### Strain along [010] under uniaxial stress as a handle on the density of Al3GaAs2P2 (Pm)

At which strain along [010] under uniaxial stress does the density of Al3GaAs2P2 (Pm) come to 3.542 g/cm³, within 0.004 g/cm³? Calculations with PBEsol in VASP 6.6.1 answer this. Keep in mind that calculations are possible at -4.5, -3, -1.5 and 0 % only.

We start at 0 % and obtain 3.488 g/cm³.
So far the result is too low, and it is known that stretching a crystal usually lowers its density. The search therefore continues with -1.5 % and obtains 3.514 g/cm³.
The last two runs, joined by a straight line, point to about -3.1 %. At -3 %, the nearest setting available, the result is 3.543 g/cm³.
That is close enough to 3.542 g/cm³ to lie within the tolerance, so the search stops after three runs.